Among 10 films that contain mercury, which one has a band gap of 1.366 eV, within 0.060 eV? Calculations with PBEsol in VASP check one candidate at a time.

We already have the mean nearest-neighbour distance of each candidate from earlier calculations. They are listed below.

| candidate | crystal structure | film | mean nearest-neighbour distance (Å) |
|---|---|---|---|
| CdHgS2(11-20) | R3m | 6.2 Å | 2.4760 |
| K2AuHg3(110) | – | 9 Å, Au at the surface | 2.9887 |
| MgHg2(001) | I4/mmm | 8.8 Å | 3.0009 |
| HgPb3Te3Se(010) | Amm2 | 18.2 Å | 2.8671 |
| Hg3Te2Se(100) | I-4m2 | 6.8 Å | 2.7064 |
| K2HgO2(100) | I4/mmm | 7.8 Å | 2.1761 |
| CdHg2Se3(11-20) | P3m1 | 8.7 Å | 2.5922 |
| Mg2Hg(100) | Pnma | 9.2 Å | 2.8826 |
| Zn2HgTe3(11-20) | P3m1 | 6.6 Å | 2.6235 |
| CdHgTeS(11-20) | R3m | 4.4 Å | 2.5381 |

We choose by mean nearest-neighbour distance. For films that contain mercury, a larger mean nearest-neighbour distance has mostly gone with a smaller band gap. We begin with CdHgTeS(11-20) and get 1.563 eV. Too high. Next is Zn2HgTe3(11-20), whose mean nearest-neighbour distance is larger (2.6235 Å). The result is 1.356 eV. This crystal matches the target. The search ends.